I am looking for a crystal among 8 crystals of space group R-3m that contain nickel whose density of states near the Fermi level is 0.404 states/eV per atom, give or take 0.007 states/eV per atom. Each candidate is calculated separately with LDA in CP2K 2026.2. I did not relax the structures in this step. They had been relaxed with PBE beforehand.

I start from the mean atomic mass, which is available for all candidates:

```
candidate	mean atomic mass (u)
Ni4CuAgSn2	80
In2Ni3Cu3	75
Ni3Cu3Sn2	76
Ni2H	39
Al4Ni	33
CoNiSi4	38
Al2Ni3Cu3	53
AlNi	43
```

My choice follows a trend from earlier results for crystals of space group R-3m that contain nickel: a higher mean atomic mass mostly means a higher density of states near the Fermi level. First run: Al4Ni, giving 0.385 states/eV per atom. The value lies below the target, which points to a higher mean atomic mass. The next candidate is CoNiSi4, with 38 u, and it yields 0.203 states/eV per atom. This is against the rule of thumb: CoNiSi4 lies further from the target than before. Other factors besides mean atomic mass play a part, so I keep searching. Since the result is below the target, I picked a crystal with a higher mean atomic mass: Al2Ni3Cu3, at 53 u. It gives 0.502 states/eV per atom. A straight line through the last two points gives a target mean atomic mass of roughly 48 u. Among those left, AlNi is closest at 43 u, and its result is 0.405 states/eV per atom. That is within tolerance of the target, so this is the crystal the search was for.